Computational screening of crystals that contain molybdenum by density

Among 8 crystals that contain molybdenum, we search for one with a density of 5.6 g/cm³ within 0.3 g/cm³. Candidates are computed one by one using PBE in Quantum ESPRESSO 7.5. Known values of mean atomic mass for all candidates are given in the following table.

| candidate | structure | mean atomic mass (u) |
|---|---|---|
| La2MgMoO6 | R-3 | 49.41 |
| HfMoN2 | P4/nmm | 75.61 |
| WMo2 | Fmmm | 125.25 |
| Sr2TiMoO6 | I4/m | 41.51 |
| Zr4Mo2NO | P-3m1 | 73.35 |
| TaMo | CsCl type | 138.45 |
| Hf2WMoN4 | P4mm | 86.60 |
| Hg2MoO4 | I4/mmm | 80.16 |

Guided by earlier results for crystals that contain molybdenum, in which a higher mean atomic mass mostly accompanies a higher density, the search picks candidates accordingly.

1. The calculation for WMo2 comes first and returns 13.1 g/cm³.
2. A lower mean atomic mass is needed, and La2MgMoO6 (49.41 u) is calculated next, returning 6.4 g/cm³.
3. Next is Sr2TiMoO6, whose mean atomic mass of 41.51 u is lower. Its result is 5.5 g/cm³.

This crystal is the one sought, and the search ends after three runs.